Calculations with PBEsol in VASP 6.6.1 are used to find the share of Ge replaced by Si that brings the density of Ti2WGe6 (C222) to 7.711 g/cm³ within 0.080 g/cm³. Calculations are available only at the following settings: 0, 33.3, 50, 83.3 and 100 %.

The starting point is 83.3 %. The result there is 6.559 g/cm³. The value is too low, and one run alone does not indicate the direction of change. A second run at 50 % gives 7.460 g/cm³. Drawing a straight line through the two most recent results gives an estimate of about 41 %. At 33.3 %, the nearest setting available, the value is 7.880 g/cm³. Although the results for 33.3 % and 50 % enclose the target of 7.711 g/cm³, neither lies within the tolerance, and no setting between them is available. The closest result is 7.880 g/cm³, obtained with 33.3 %. A linear estimate puts the required setting at about 40 %.